## Search over the biaxial strain in the (0001) plane for a target volume per atom in AlGa6As4N3 (R3m)

The target is a volume per atom of 17.95 Å³ ± 0.04 Å³ for AlGa6As4N3 (R3m). The biaxial strain in the (0001) plane is varied and each setting is evaluated with SevenNet-l3i5+D3(BJ) in SevenNet. Calculations are available only at the following settings: -1, 0, +1 and +2 %.

At -1 %, the initial calculation yields 17.25 Å³.

The result so far is too low. Given that stretching a crystal usually gives it more volume, +1 % is chosen next and yields 17.72 Å³.

From a straight line through the last two runs, the target lies at about +2.0 %. The run at +2 %, the closest available setting, gives 17.97 Å³.

This lies within the tolerance, and the search ends.